Goal: a band gap of 0.248 eV for WMo3SeS7 (P3m1), within 0.020 eV, by adjusting the biaxial strain in the (0001) plane. Calculations: vdW-DF-C09, SIESTA 5.4.2. All structures come from an earlier relaxation with PBE+D3(BJ). The only settings available for runs are -1, 0, +1 and +2 %.

At 0 % the result is 0.582 eV. Since the result is too high and I could not yet tell which way to move, I tried −1 %: 0.613 eV.

Moving that way made it worse, so I went to the other side, to +1 %, and got 0.424 eV. A straight line through the last two runs reaches the target at about +2.9 %. The nearest setting available is +2 %, which gives 0.234 eV. This lies within the tolerance, which ends the search after four runs.